### A worked example: strain along [001] under uniaxial stress and the volume per atom of Nb3WC2 (Cm)

Our question: at what strain along [001] under uniaxial stress does the volume per atom of Nb3WC2 (Cm) reach 13.34 Å³, within 0.01 Å³? We answer it with PBEsol calculations in VASP. Keep in mind that we cannot pick any setting we like. Runs exist for -1, -0.5, 0, +0.5 and +1 % and nothing else.

We begin with a run at 0 %. It returns 13.38 Å³. We are too high at the moment. Recall that stretching a crystal usually gives it more volume. This points us to −1 %, which gives 13.31 Å³.

A linear estimate from the last two runs puts the target near −0.57 %. We take the closest setting we have, −0.5 %. The result is 13.34 Å³. This is close enough to the target of 13.34 Å³. We stop here.

Below, each run appears once, in the order in which it was made.

\begin{tabular}{lr}
\hline
strain (\%) & volume per atom (Å³) \\
\hline
0 & 13.38 \\
-1 & 13.31 \\
-0.5 & 13.34 \\
\hline
\end{tabular}